The pressure needed for a target band gap in TaVO5 (Pm)

This search looks for the pressure at which the band gap of TaVO5 (Pm) hits 0.628 eV to within 0.030 eV, using LDA as implemented in Quantum ESPRESSO 7.5. Before these calculations, all structures had been relaxed with PBE. Runs are possible only at 0, 5, 10, 15 and 20 GPa.

Our first setting is 0 GPa. It gives 0.539 eV. With the first run at an end of the range and its value too low, there is just one side left to search. Next in line is 5 GPa, giving 0.624 eV. That is within the tolerance, so the search ends here.